### Screening crystals of three elements for a target density

Which of 16 crystals of three elements reaches a density of 5.3 g/cm³ within 0.1 g/cm³? We answer this by calculating each candidate in turn with PET-MAD-S 1.6+D3(BJ) in UPET 0.3.1.

Each candidate comes with a known mean atomic mass, listed below.

```
candidate  structure  mean atomic mass (u)
Hg2IO           C2/c                   136
MgZn3O4        Pm-3m                    36
ZnCd2Te3        Imm2                   112
Ga4AsP3         Amm2                    56
Al2SiO5         C2/c                    20
Bi3SbTe6          Cm                   151
Zn2NCl          P3m1                    45
Bi2TeI          R-3m                   168
Al2GaAs3        P3m1                    58
In4Se3S       Pmn2_1                    91
SiGeO4        I4_1md                    27
Mg2ZnO3         C2/m                    27
H2SeO3            P1                    21
InAlN2           R3m                    42
Pt2SnS6        P-31m                    78
Sc4GaN5         C2/m                    32
```

Earlier work on crystals of three elements shows the density mostly rising together with the mean atomic mass, so candidates with a higher mean atomic mass are expected to have a higher density.

For Hg2IO, the first candidate, we obtain a density of 8.9 g/cm³.

The result exceeds the target. We therefore pick Al2SiO5, whose mean atomic mass is lower at 20 u, and obtain 4.0 g/cm³.

A linear estimate from the last two results suggests a mean atomic mass of about 51 u. Among those left, Ga4AsP3 is closest with 56 u. Its result is 4.5 g/cm³.

From a linear estimate, the target lies at a mean atomic mass of about 114 u. Among the candidates left, ZnCd2Te3 is closest with 112 u, giving 5.8 g/cm³.

A linear estimate from the last two results suggests a mean atomic mass of about 90 u. Among those left, In4Se3S is nearest, at 91 u. Its result is 5.3 g/cm³.

That matches the target of 5.3 g/cm³, and the search stops after five runs.